Search among crystals that contain indium for a given band gap

The aim was to find which of 11 crystals that contain indium had a band gap of 2.198 eV, within 0.070 eV. The band gap was calculated with HSEsol in VASP, one candidate at a time. The geometries used here came from an earlier relaxation with PBEsol. The table below gave the known mean atomic mass of each candidate.

| candidate | mean atomic mass (u) |
|---|---|
| AlInSbAs (P3m1) | 85 |
| AlIn3Sb4 (P3m1) | 107 |
| Na2Li2VInO6 (Cm) | 27 |
| InCuSe2 (I-42d) | 84 |
| GaInSbN (Pm) | 80 |
| Ga2InP3 (P3m1) | 58 |
| GaIn2As3 (I-4m2) | 87 |
| GaInP2 (R3m) | 62 |
| AlInSbP (Pmm2) | 74 |
| Sc3AlIn2N6 (Pmm2) | 40 |
| Al2InP2N (P3m1) | 41 |

In earlier results for crystals that contain indium, those with a higher mean atomic mass had mostly shown a smaller band gap. The candidates were selected on this basis. Calculation began with AlIn3Sb4, whose band gap came out at 0.713 eV. A result that low called for a lower mean atomic mass. The next candidate, AlInSbP, with a mean atomic mass of 74 u, gave 0.873 eV. The value lay below the target. Sc3AlIn2N6, with a lower mean atomic mass of 40 u, was calculated next and gave 2.189 eV. This was the crystal that had been looked for, and the search ended.